# Searching among crystals of space group P-3m1 for a prescribed volume per atom

Among 15 crystals of space group P-3m1, a crystal with a volume per atom of 18.2 Å³ within 0.5 Å³ is sought. The candidates are calculated one after another with PBEsol in the unnamed code.

Each candidate's mean atomic mass, already known, is given in the table below.

| candidate | mean atomic mass (u) |
|---|---|
| CuAgSn2 | 102 |
| Sn3SeS2 | 83 |
| GaInN2 | 53 |
| AlCo2 | 48 |
| CrMoP2 | 52 |
| TiAl2Ru3 | 68 |
| TiNbAlC | 45 |
| NiPdSn2 | 101 |
| Ag2AuBr3 | 109 |
| Cs5RbCl6 | 80 |
| BaV2H2 | 48 |
| Al3Pt2 | 94 |
| Ca2Zn5Ni5 | 58 |
| Sr3Ta2NbO9 | 57 |
| Al3Ru2 | 57 |

In earlier results for crystals of space group P-3m1, crystals with a higher mean atomic mass were mostly found to have a larger volume per atom, and this was taken into account in choosing the next candidate.

A value of 22.8 Å³ is found for the first candidate, Ag2AuBr3.

The result lies above the target. Accordingly, Al3Pt2, whose mean atomic mass of 94 u is lower, is calculated next and gives 15.9 Å³.

The last two results, joined by a straight line, indicate a mean atomic mass of approximately 99 u. The candidate closest to this, NiPdSn2 (101 u), gives 18.2 Å³.

This crystal is therefore the one that was sought, and the search was concluded after three runs.